## Tuning the volume per atom of SnSe (rock salt) through the strain along [001] under uniaxial stress

The question here is which strain along [001] under uniaxial stress brings the volume per atom of SnSe (rock salt) to 25.929 Å³ within 0.030 Å³, and we address it with PBEsol in the unnamed code. Because the runs could be performed only at -1.5, -0.75, 0, +0.75 and +1.5 %, the search for the wanted value is restricted to these settings.

The first run, at 0 %, gives 26.270 Å³. The value so far was too high. Because stretching a crystal usually gives it more volume, the next run used −1.5 %, which gave 25.932 Å³. This lies within the tolerance, so the search ends here.